### A screen of crystals of three elements for a chosen minimum optical phonon frequency

The task is to find, among 11 crystals of three elements, a crystal whose minimum optical phonon frequency is 40.07 cm⁻¹, within 6.00 cm⁻¹. Each candidate is calculated in turn with PBEsol as implemented in the unnamed plane-wave code. The table below lists the volume per atom of the candidates, as obtained in earlier calculations.

```
candidate,volume per atom (Å³)
ZnBeS2 (R3m),16.662
TiAlAg (I4mm),15.932
Mn2SiGe (P2_1),11.818
Nb2AsP (P-6m2),16.336
Y3Mg2In (P-3m1),25.998
V6GeSn (Pm-3),13.865
Li6ZnAg (R-3m),16.082
MgWO4 (P2/c),10.936
FeRu2Sn (Heusler),14.527
Sr3Si2Sb4 (C2/c),31.574
AgHgN (P-6m2),18.421
```

In crystals of three elements, as earlier results show, those with a larger volume per atom mostly have a lower minimum optical phonon frequency. The search is directed accordingly. The search begins with Nb2AsP. Its minimum optical phonon frequency is 209.38 cm⁻¹. The value exceeds the target, so we turn to a larger volume per atom and calculate Sr3Si2Sb4 (31.574 Å³), which yields 31.84 cm⁻¹. Because this is too low, the search moves to Y3Mg2In, a crystal with a smaller volume per atom of 25.998 Å³. Its result is 74.68 cm⁻¹. The search ends here without a match for the target of 40.07 cm⁻¹. The results obtained so far, read alongside the guiding rule, indicate that the wanted crystal should have a volume per atom between 25.998 Å³ and 31.574 Å³. No candidate that remains untried has a volume per atom in this interval. Of the crystals computed, Sr3Si2Sb4 came closest, with a value of 31.84 cm⁻¹.